The aim here is to find the biaxial strain in the (001) plane at which AlGaIn2N4 (Pc) has a strain normal to the plane of 0.879 %, within 0.080 %. The strain normal to the plane was calculated with PBE in CP2K. Only the settings -1.6, -0.8, +0.8 and +1.6 % are accessible in these calculations.

The first run, at +0.8 %, gives -0.404 %.

Our value is too low. We know that a crystal that is stretched in a plane usually gets thinner across it, so the next setting to try is -1.6 %, and it yields 0.842 %.

This is within the tolerance of the target, and the search ends here.